Ba4TiRuO8 (Cmmm): mean nearest-neighbour distance against strain along [010] under uniaxial stress

Runs in VASP with r2SCAN are used to find the strain along [010] under uniaxial stress at which the mean nearest-neighbour distance of Ba4TiRuO8 (Cmmm) comes to 2.1928 Å, to within 0.0010 Å. No setting other than -1.5, -1, -0.5 and 0 % can be run.

At 0 %, the first calculation gives 2.2004 Å. -1 % is tried next because the value so far is too high and stretching a crystal usually moves its atoms apart. The result is 2.1864 Å. A straight line through the two latest points meets the target at roughly -0.54 %. Next is -0.5 %, the nearest available, giving 2.1933 Å. That meets the target: at -0.5 % the value is 2.1933 Å, against 2.1928 Å, after three runs.

Summary of every run, earliest first.

```
strain (%),mean nearest-neighbour distance (Å)
0,2.2004
-1,2.1864
-0.5,2.1933
```